Problem: at which share of S replaced by Te does the lattice parameter b of Mo2SeS3 (single layer) reach 5.9613 Å, within 0.0200 Å? We answer this with HSE06 calculations in VASP 6.6.1. Calculations are available only at the following settings: 0, 16.7, 66.7, 83.3 and 100 %.

Starting at 0 %, the calculation yields 5.5045 Å.

Here the first result is too low, and it came from an extreme setting. That leaves settings on one side only. Taking 66.7 % next, we obtain 5.7751 Å.

Moving further in the same direction, to 83.3 %, we obtain 5.8748 Å.

The linear estimate from the last two runs is about 98 %. Taking the nearest setting, 100 %, we find 5.9702 Å.

That value lies close enough to the target of 5.9613 Å, and the search stops after four runs.